The task is to find the share of Se replaced by S at which the maximum zone-centre vibration frequency of GaSe (single layer) reaches 281.2 cm⁻¹, within 2.0 cm⁻¹. We answer it with MACE-MPA-0 calculations in MACE 0.3.16. Here the available settings are 0, 33.3, 50, 83.3 and 100 %, and results exist for no others.

The search opens with a run at 83.3 %, which gives 317.2 cm⁻¹. This is too high, and with a single run it is not clear which way to go, so a second run is made at 33.3 %. It gives 296.5 cm⁻¹. We are closer but not yet there, so the next run goes further, to 0 %, and gives 281.0 cm⁻¹. That is close enough to the target, and the search is complete after three runs.